Thickness of a film with (001) faces and the net spin moment per atom of Fe (bcc)

This part of the data set records a search for the thickness of a film with (001) faces that brings the net spin moment per atom of Fe (bcc) to 2.420 μB, to within 0.020 μB, using calculations with PBE in GPAW 26.7.0. Runs can be carried out at 5.7, 9.9, 14.2 and 18.4 Å and at no other settings.

At 9.9 Å, the starting point, the calculation yields 2.516 μB. The value is above the target. Since one run alone does not tell in which direction to go, a second one follows at 18.4 Å, giving 2.356 μB. Because the values at 9.9 Å and 18.4 Å lie on either side of the target, the next point is chosen at 14.2 Å, between them. It gives 2.413 μB. This meets the target of 2.420 μB within the tolerance, and the search stopped after three runs in total.

The table below lists every run described above in the order in which it was carried out.

<table>
<tr><th>thickness (Å)</th><th>net moment per atom (μB)</th></tr>
<tr><td>9.9</td><td>2.516</td></tr>
<tr><td>18.4</td><td>2.356</td></tr>
<tr><td>14.2</td><td>2.413</td></tr>
</table>